The strain along [010] under uniaxial stress at which the band gap of SiO2 (Cc) comes to 7.63 eV, within 0.01 eV, is sought. Calculations were performed with HSE06@PBE in GPAW 26.7.0. Prior to these calculations, all structures were relaxed with r2SCAN. No settings other than -3.6, -2.4, -1.2 and 0 % were considered in the calculations.

At 0 %, the first run yields 7.53 eV.
The extreme setting used first gave too low a value. Consequently, only the settings on one side were left to be tried, and the run with -1.2 % followed, yielding 7.56 eV.
A straight line through the last two runs reaches the target at about -4.0 %. The nearest available setting is -3.6 %, which gives 7.63 eV.
The target 7.63 eV is thereby reached within the tolerance, and no further runs were made.